**Candidates among crystals that contain molybdenum for a required shear modulus**

Among 11 crystals that contain molybdenum, the one with a shear modulus of 104 GPa, within 6 GPa, was sought. The shear modulus was calculated for one candidate at a time with PBEsol in the unnamed code.

Values of the formation energy, obtained in earlier calculations, are available for all candidates and are listed below.

| candidate | formation energy (eV/atom) |
|---|---|
| TiNbMo2 (Cmmm) | -0.082 |
| HfNi2MoSi8 (P2/m) | -0.315 |
| TaMo2 (P-3m1) | -0.113 |
| Ta2Nb3MoC6 (P3m1) | -0.535 |
| Ta3Mo3C5N (P2) | -0.389 |
| V6Mo (R-3) | -0.042 |
| Nb2Mo (P-3m1) | -0.076 |
| Ta4NbMo (C2/m) | -0.058 |
| TiTaAl5Mo (P4/mmm) | -0.256 |
| NbMo2N3 (I4/mmm) | -0.557 |
| V2FeMo (Heusler) | -0.170 |

In the search, use was made of the tendency, seen in earlier results for crystals that contain molybdenum, of a higher formation energy to go mostly with a lower shear modulus. For Ta2Nb3MoC6, the first candidate, the calculation gave 222 GPa. As the value exceeded the target, TaMo2, whose formation energy is higher at -0.113 eV/atom, was calculated next and gave 107 GPa. The result matches the target of 104 GPa, and the search among the crystals was ended.